# Finding the biaxial strain in the (0001) plane for a target mean nearest-neighbour distance in TiVWC2 (R3m)

Target: a mean nearest-neighbour distance of 2.1003 Å ± 0.0010 Å for TiVWC2 (R3m), by adjusting the biaxial strain in the (0001) plane. Calculations: PET-MAD-S 1.6, UPET. Runs are only possible at the settings 0, +1.2, +2.4 and +3.6 %.

We start at 0 % and obtain 2.0978 Å.

So far the result is too low. It is known that stretching a crystal usually moves its atoms apart, so +1.2 % is the next setting to try. It gives 2.1042 Å. The search ends without a match. The target of 2.1003 Å falls between the results of the neighbouring settings 0 % and +1.2 %, and both miss it by more than the tolerance. 0 % comes closest, at 2.0978 Å. Linear interpolation puts the target near +0.5 %.